Among 11 crystals that contain oxygen, the crystal with a band gap of 5.074 eV, within 0.100 eV, was searched for by calculating candidates individually with GLLB-SC in GPAW 26.7.0. All calculations were carried out on structures relaxed beforehand with r2SCAN. The mean atomic mass of every candidate is known in advance and is given in the following table.

| candidate | structure | mean atomic mass (u) |
|---|---|---|
| SnPbO3 | P4mm | 74.78 |
| Si2GeSnO8 | P3 | 31.29 |
| In2O3 | Fdd2 | 55.53 |
| Zr2SiGeO8 | P2/m | 34.26 |
| ZrHfTiSiO8 | P2 | 39.47 |
| Ba2TiSnO6 | P4mm | 53.72 |
| MgZn3Cd2O6 | Cm | 45.10 |
| WO3 | P4/ncc | 57.96 |
| HfSnSO2 | P4/mmm | 72.25 |
| MgGa2O4 | Imma | 32.54 |
| BaTiO3 | I4/m | 46.64 |

In previous work on crystals that contain oxygen, crystals with a higher mean atomic mass were found for the most part to have a smaller band gap. This observation informed the order in which candidates were examined.

1. In2O3 was calculated first, with a band gap of 2.200 eV.
2. To raise the value, a candidate with a lower mean atomic mass was selected. Si2GeSnO8, with 31.29 u, gave 6.669 eV.
3. A straight line through the last two results places the target at a mean atomic mass of about 39.94 u. Of the remaining candidates, ZrHfTiSiO8 (39.47 u) comes closest, and it gave 4.878 eV.
4. A linear estimate based on the two latest results puts the target near a mean atomic mass of 38.57 u. The nearest remaining candidate is Zr2SiGeO8, with 34.26 u, which yielded 3.840 eV.
5. Contrary to the rule of thumb, the value for Zr2SiGeO8 lies further from the target, so the mean atomic mass is not all that matters. The search was continued. Since the value was too low, MgGa2O4 was calculated next, its mean atomic mass of 32.54 u being lower. The result was 5.114 eV.

As the value lies within the tolerance, this is the crystal sought, found after five runs.